### Finding a crystal with the wanted band gap among films that contain silver

Which of these 11 films that contain silver reaches a band gap of 3.100 eV, within 0.070 eV? We find out by running HSE06 in the unnamed code on one candidate after another.

For reference, these are the mean nearest-neighbour distances of the candidates from earlier calculations.

| candidate | crystal structure | film | mean nearest-neighbour distance (Å) |
|---|---|---|---|
| Mg2AlAgS4(100) | I-42m | 8.5 Å | 2.2945 |
| AlAgHg2S4(100) | I-42m | 5.8 Å | 2.3044 |
| SrAgBiSe3(010) | P2_1/m | 6.3 Å | 2.7116 |
| Ag2SeO4(001) | Fddd | 6.3 Å | 1.8552 |
| AgSbS(100) | Pnma | 18.5 Å | 2.4555 |
| AlAgO2(10-10) | P6_3/mmc | 5.0 Å | 1.8952 |
| Ag2SiSe3(010) | Cmc2_1 | 10.8 Å | 2.3612 |
| ZnGaAgSe3(010) | Cm | 6.0 Å | 2.4161 |
| Ag2GeTeS2(100) | Imm2 | 8.3 Å | 2.3546 |
| BeAg2SnS4(100) | I-4 | 5.6 Å | 2.2027 |
| In2CuAgTe2Se2(100) | C2 | 15.2 Å | 2.5626 |

The choice is guided by earlier results for films that contain silver, in which those with a larger mean nearest-neighbour distance mostly have a smaller band gap.

We begin with BeAg2SnS4(100), which gives 2.864 eV. That is too low, so next we take a crystal with a smaller mean nearest-neighbour distance: AlAgO2(10-10), whose mean nearest-neighbour distance is 1.8952 Å. It gives 2.492 eV. AlAgO2(10-10) does not follow the rule of thumb, as its result lies further from the target. So the mean nearest-neighbour distance alone does not settle it, and we continue. Since the result is below the target, we pick Ag2SeO4(001), with a smaller mean nearest-neighbour distance of 1.8552 Å. Result: 3.115 eV. Close enough to 3.100 eV. This crystal is the one we were after.